Problem: at which biaxial strain in the (0001) plane does the mean nearest-neighbour distance of TaN (WC type) reach 2.206 Å, to within 0.001 Å? We answer this with PBEsol calculations in Quantum ESPRESSO. Keep in mind that calculations are available only at -3, -2, -1 and 0 %, so the answer has to be one of these settings.

The first run, at 0 %, gives 2.216 Å. So far the result is too high. Recall that stretching a crystal usually moves its atoms apart. Following that, we try -1 % next and obtain 2.206 Å. That is close enough to the target of 2.206 Å, and the search ends after two runs.